On the biaxial strain in the (11-20) plane required for a given density in Zn2CdTeS2 (P3m1)

At which biaxial strain in the (11-20) plane does the density of Zn2CdTeS2 (P3m1) reach 4.857 g/cm³, within 0.005 g/cm³? This was determined by PET-OMat-S calculations in UPET 0.3.1. The available settings are limited to -1, -0.5, 0, +0.5 and +1 %.

Starting at 0 %, the calculation returns 4.802 g/cm³. So far the value is too low. It is known that stretching a crystal usually lowers its density. The search therefore continues with -0.5 %, and the result is 4.828 g/cm³. The last two runs, joined by a straight line, point to approximately -1.06 %. At -1 %, the closest available setting, the value is 4.854 g/cm³. The result is within the tolerance, so no further runs are needed. The search required three runs in total.